This search looks for the strain along [111] under uniaxial stress that gives Al2CoRu (Heusler) a mean nearest-neighbour distance of 2.497 Å ± 0.003 Å. The runs are made with PBEsol in VASP. Runs are possible only at -2.4, -1.6, -0.8 and 0 %.

The first run is at 0 % and gives 2.518 Å. So far the value is too high. It is known that stretching a crystal usually moves its atoms apart. This points to -0.8 % as the next setting. The result is 2.496 Å. This meets the target of 2.497 Å. The search took two runs. For exactly 2.497 Å, interpolation between the runs gives about -0.764 %.